## Finding the biaxial strain in the (100) plane at which Mg2AlCuSe4 (I-42m) reaches a target maximum zone-centre phonon frequency without LO shift

Here the biaxial strain in the (100) plane is varied until the maximum zone-centre phonon frequency without LO shift of Mg2AlCuSe4 (I-42m) comes to 351.14 cm⁻¹, allowing 0.20 cm⁻¹ either way. Each run is an HSE06 calculation in the unnamed plane-wave code. Only the following settings can be run: -3, -1.5, 0, +1.5 and +3 %.

At 0 % the result is 352.35 cm⁻¹. Too high so far. To see which way the value moves, a second run at -3 % is needed, and it gives 365.80 cm⁻¹. The result got further from the target, so I switched direction and tried +1.5 %, which gives 351.52 cm⁻¹. Still short of the target, though moving the right way, so I continued to +3 %, which gives 350.56 cm⁻¹. No setting hits the target. The target of 351.14 cm⁻¹ lies between the results for +1.5 % and +3 %, which are neighbouring settings, but neither result is within tolerance. The closest is +1.5 %, with 351.52 cm⁻¹. A straight line between the two results reaches the target at about +2.1 %.